Here we search 12 crystals that contain zirconium for a band gap of 2.146 eV, allowing 0.100 eV. The calculations use LDA in SIESTA and treat one candidate at a time. We take the crystal structures as relaxed earlier with PBE. The table below lists the mean atomic mass of each candidate, which is already known.

```json
[
  {"candidate": "Ba3ZrSn2O9", "structure": "P-3m1", "mean atomic mass (u)": 58.98},
  {"candidate": "YZr2Al3Ni3", "structure": "Amm2", "mean atomic mass (u)": 58.71},
  {"candidate": "SrZr2PbO6", "structure": "Pmm2", "mean atomic mass (u)": 57.33},
  {"candidate": "LiYZr2O6", "structure": "Amm2", "mean atomic mass (u)": 37.43},
  {"candidate": "ZrNiCu", "structure": "P-62m", "mean atomic mass (u)": 71.15},
  {"candidate": "Y2ZrCdO6", "structure": "P2_1/c", "mean atomic mass (u)": 47.74},
  {"candidate": "Sr2ZrHfO6", "structure": "P4/mcc", "mean atomic mass (u)": 54.09},
  {"candidate": "ZrTa4C5", "structure": "C2/m", "mean atomic mass (u)": 87.51},
  {"candidate": "ZrO2", "structure": "Pca2_1", "mean atomic mass (u)": 41.07},
  {"candidate": "ZrSeS", "structure": "I2_12_12_1", "mean atomic mass (u)": 67.42},
  {"candidate": "ZrTiN", "structure": "Cmmm", "mean atomic mass (u)": 51.03},
  {"candidate": "ZrMoN2", "structure": "R-3m", "mean atomic mass (u)": 53.80}
]
```

Among crystals that contain zirconium, a higher mean atomic mass has mostly gone together with a smaller band gap in earlier results. This helps us decide which candidate to try next.

The calculation for ZrO2 comes first and gives 3.657 eV.

That lies above the target, so we look for a higher mean atomic mass. The choice is Sr2ZrHfO6, whose mean atomic mass is 54.09 u, and the result is 3.640 eV.

The result is above the target. We therefore choose a candidate with a higher mean atomic mass, namely ZrSeS at 67.42 u, and obtain 1.698 eV.

From a linear estimate based on the last two runs, the target should lie at a mean atomic mass near 64.34 u. The closest candidate left is Ba3ZrSn2O9, with 58.98 u. Its result is 2.129 eV.

This is close enough to the target, so we have found the crystal in question.